### Search among crystals with the cubic perovskite structure for a given Young's modulus

One candidate at a time, the Young's modulus of 12 crystals with the cubic perovskite structure is calculated with SevenNet-0 in SevenNet until one lies within 9.0 GPa of 45.3 GPa.

Listed below is the volume per atom of every candidate, as obtained in earlier calculations.

| candidate | volume per atom (Å³) |
|---|---|
| SrTiO3 | 12.27 |
| CsTlBr3 | 40.58 |
| BaTiO3 | 13.14 |
| HfSnO3 | 14.23 |
| TiGeO3 | 11.67 |
| BaGeO3 | 12.65 |
| SrGeO3 | 11.49 |
| YCuO3 | 10.83 |
| TaHgO3 | 13.05 |
| MgTaO3 | 12.84 |
| AlInO3 | 10.25 |
| RbCdBr3 | 34.66 |

Guiding the choice is a trend seen in earlier results for crystals with the cubic perovskite structure, where a larger volume per atom mostly goes with a lower Young's modulus.

A first calculation, for BaTiO3, yields a Young's modulus of 244.7 GPa. With the result too high, RbCdBr3 is chosen for its larger volume per atom of 34.66 Å³. It yields 26.8 GPa. Too low. Next comes HfSnO3, whose volume per atom is smaller, at 14.23 Å³, and its result is 195.9 GPa. No remaining candidate has a volume per atom between 14.23 Å³ and 34.66 Å³, which is where the results so far and the guiding rule put the wanted crystal. The search therefore ends without finding it. The nearest value was 26.8 GPa, obtained for RbCdBr3.